The question is which isotropic strain gives WSi2 (I4/mmm) a shortest interatomic distance of 2.602 Å, within 0.001 Å. It was answered by calculations with PBE in the unnamed plane-wave code. Bear in mind that we can only look at -5.62, -1.42, -0.13, 0, +1.31 and +2.24 %, since those are the settings for which runs can be done here.

Starting from 0 %, the first result is 2.605 Å.

The value so far is too high. Since stretching the lattice lengthens the bonds, the next setting to try is −1.42 %, which gives 2.578 Å.

A straight-line estimate through the last two runs lands at about −0.16 %. Since −0.13 % is the nearest available setting, that was run next, giving 2.602 Å.

That is close enough to the target of 2.602 Å, and the search ends.